A change in volume per atom of −1.05 %, within 0.10 %, is targeted for Nb3Si (Pm-3n) by varying the pressure. All runs were made in VASP with r2SCAN. The available settings are limited to 2, 4, 6 and 8 GPa.

Starting at 8 GPa, the result is −3.86 %.

A result that is too low at the edge of the range leaves only one direction open. Accordingly, 4 GPa was chosen next, giving −2.03 %.

The linear estimate based on the last two points is about 1.9 GPa. Since 2 GPa is the nearest setting that can be used, it was run next and yields −1.04 %.

The result is close enough to the target of −1.05 %, and three runs were needed in total.

The runs are summarized in the following table, in chronological order.

| pressure (GPa) | change in volume (%) |
|---|---|
| 8 | −3.86 |
| 4 | −2.03 |
| 2 | −1.04 |